## Finding the biaxial strain in the (010) plane that gives Ti2W3 (Fmmm) a chosen density

Suppose we want the density of Ti2W3 (Fmmm) to be 13.59 g/cm³, within 0.02 g/cm³. At which biaxial strain in the (010) plane does this happen? We find out through calculations with PET-MAD-S 1.6, run in UPET 0.3.1. Only -2.25, -1.5, -0.75 and 0 % are available as settings for the runs, and any answer must be chosen from among them.

The first run is made at 0 % and gives a value of 13.37 g/cm³. Since the result so far is too low and since stretching a crystal usually lowers its density, the sensible next step is -1.5 %. Running it gives 13.58 g/cm³. This is close enough to 13.59 g/cm³ to count as a match, so no further runs are needed. In total we made two runs.